To find the crystal among 8 crystals that contain germanium whose mean nearest-neighbour distance is 1.97 Å, within 0.03 Å, the candidates were calculated one by one with SevenNet 0.13.0 at the SevenNet-l3i5 level.

For each candidate, the mean atomic mass is already known, as shown in the table below.

| candidate | structure | mean atomic mass (u) |
|---|---|---|
| GeSnO4 | Cmmm | 43 |
| Al2Ga2GeO8 | Cm | 30 |
| Si3Ge4Sn | R3m | 62 |
| Pd4Si3Ge | Pm | 73 |
| NiRuGe2 | P4/mmm | 76 |
| Co2Pd2Si3Ge | Pm | 61 |
| VWGe | I4mm | 102 |
| Pd3Ge | Cu3Au type | 98 |

The choice of candidates was guided by earlier results for crystals that contain germanium, which show that those with a higher mean atomic mass mostly have a larger mean nearest-neighbour distance as well. The first candidate is Si3Ge4Sn, whose mean nearest-neighbour distance comes out as 2.45 Å. This is too high, so the next candidate should have a lower mean atomic mass: Al2Ga2GeO8, with a mean atomic mass of 30 u, which gives 1.84 Å. According to a straight line through the last two results, a mean atomic mass of about 37 u should meet the target. The closest of the remaining crystals is GeSnO4, with 43 u, which gives 1.95 Å. That is within the tolerance, which identifies this crystal as the one being searched for.